### Finding a crystal with a chosen Young's modulus among crystals of three elements

Among 11 crystals of three elements, the aim is to find one whose Young's modulus is 142 GPa, within 5 GPa. Each candidate is calculated in turn with PBEsol+D3(BJ) using SIESTA 5.4.2.

Earlier calculations provide the volume per atom for all candidates, shown in the table.

| candidate | volume per atom (Å³) |
|---|---|
| Ga2AsP (P3m1) | 21.1 |
| In2AsP (P-4m2) | 26.5 |
| GaIn3P4 (P-43m) | 23.8 |
| MgCd3S4 (P-43m) | 23.9 |
| Cd2HgTe3 (P3m1) | 32.7 |
| AlIn5P6 (P3m1) | 24.3 |
| Na4BrCl3 (Pm-3m) | 21.9 |
| NaLi3O2 (Pn-3m) | 9.6 |
| Cs4SeS4 (P-43m) | 34.9 |
| LuAl3O6 (R3) | 9.4 |
| ZnSnO3 (R32) | 11.4 |

The choice is guided by a trend seen in earlier results for crystals of three elements: those with a larger volume per atom mostly show a lower Young's modulus.

For the first candidate, LuAl3O6, the result is 285 GPa. Too high, so AlIn5P6 is tried next, with a larger volume per atom of 24.3 Å³. Its result is 85 GPa. A straight line through the last two results puts the target at a volume per atom of about 20.1 Å³. Among the crystals left, Ga2AsP comes nearest, at 21.1 Å³, and gives 117 GPa. The value falls short of the target. Next is ZnSnO3, which has a smaller volume per atom (11.4 Å³), and it gives 165 GPa. The search ended without a match. Judging by the results so far and the rule that guided the search, the wanted crystal should have a volume per atom between 11.4 Å³ and 21.1 Å³, but none of the untried candidates falls in that range. The closest result was that of ZnSnO3, at 165 GPa.